At what share of Ge replaced by C is the volume per atom of Si5Ge3 (Amm2) equal to 20.8 Å³, within 0.4 Å³? We settle this with PBEsol calculations in VASP 6.6.1. In this set of calculations, runs are possible at 0, 33.3, 66.7 and 100 % and nowhere in between.

We start at 33.3 % and get 17.8 Å³.
The value is too low, and one run alone does not show the direction, so we add a run at 0 %. Result: 20.9 Å³.
That meets the target, so we stop after two runs.
Interpolated between the runs, the setting for exactly 20.8 Å³ comes out near 1.1 %.